**A target maximum zone-centre phonon frequency without LO shift among crystals with the Heusler structure**

Here the question is which of 12 crystals with the Heusler structure has a maximum zone-centre phonon frequency without LO shift of 130.47 cm⁻¹, within 7.00 cm⁻¹. To answer it, I calculate the maximum zone-centre phonon frequency without LO shift with MACE-MPA-0 in MACE, one crystal at a time. The table shows the volume per atom of the candidates, taken from earlier calculations.

| candidate | volume per atom (Å³) |
|---|---|
| LiAl2Pd | 14.16 |
| TbGaCd2 | 22.78 |
| GaCo2Re | 12.49 |
| Ni2AuGe | 13.53 |
| AlNi2Mo | 12.91 |
| Al2CoPt | 13.12 |
| Ca2AuAs | 24.06 |
| CuRu2Sn | 15.00 |
| MnCo2Si | 11.01 |
| YCdAu2 | 21.51 |
| MnW2Si | 13.71 |
| NbAlMo2 | 16.25 |

Earlier results for crystals with the Heusler structure show that those with a larger volume per atom mostly have a lower maximum zone-centre phonon frequency without LO shift. I use this to guide my choice.

1. For GaCo2Re, the first crystal I calculate, the result is 197.88 cm⁻¹.
2. The result lies above the target. Next I take NbAlMo2, with a larger volume per atom of 16.25 Å³, and obtain 245.93 cm⁻¹.
3. With NbAlMo2 the value moved the wrong way, which shows that the volume per atom is not the only thing that matters. The search goes on. To bring the value down, I go to a crystal with a larger volume per atom: YCdAu2 (21.51 Å³). It gives 124.43 cm⁻¹.

So this is the crystal the search was after, and I stop here.